### Finding the pressure that gives MnNi (P4/mmm) the wanted volume per atom

I want to know at which pressure the volume per atom of MnNi (P4/mmm) comes to 11.72 Å³, within 0.04 Å³. To find out, I run MEAM calculations in LAMMPS. The settings at which I am able to carry out runs are 0, 3, 6, 9 and 12 GPa.

My first run is at 12 GPa. The result is 10.96 Å³. My result is too low at this point. Since pressure lowers the volume per atom, the next setting should be 9 GPa. It gives 11.12 Å³. Fitting a straight line through the two latest runs, I estimate −2.3 GPa. At 0 GPa, the closest setting available, the value is 11.70 Å³. That is close enough to the target of 11.72 Å³, and I stop after three runs.